The goal is a lattice parameter a of 3.39 Å, within 0.01 Å, for SiSnS4 (P-4m2). The setting to adjust is the share of Sn replaced by Ti, and each run uses LDA in CP2K 2026.2. For this exercise, the available settings are limited to 0, 25, 50, 75 and 100 %.

The search begins at 0 %, which gives 3.50 Å. Since the starting setting was an extreme one and its result came out too high, the search can only move in one direction. Trying 50 % gives 3.44 Å. The last two runs, joined by a straight line, point to about 92 %. At 100 %, the nearest setting available, the result is 3.39 Å. That is close enough to 3.39 Å to lie within the tolerance, so the search stops after three runs.

For reference, here are the runs just described, listed in the order in which they were done.

| share replaced (%) | a (Å) |
|---|---|
| 0 | 3.50 |
| 50 | 3.44 |
| 100 | 3.39 |